# Adjusting biaxial strain in the (0001) plane to reach a set density for HfNb4C5 (R-3m)

For HfNb4C5 (R-3m), the biaxial strain in the (0001) plane that gives a density of 8.532 g/cm³, within 0.020 g/cm³, is sought here with PBE in VASP 6.6.1. Calculations can be carried out only at the following settings: -1.2, 0, +1.2 and +2.4 %.

The search starts at 0 %, which gives 8.815 g/cm³.

It is known that stretching a crystal usually lowers its density. With the current value too high, the search moves to +2.4 %, and the run returns 8.533 g/cm³.

Here the result falls within the tolerance, which concludes the search.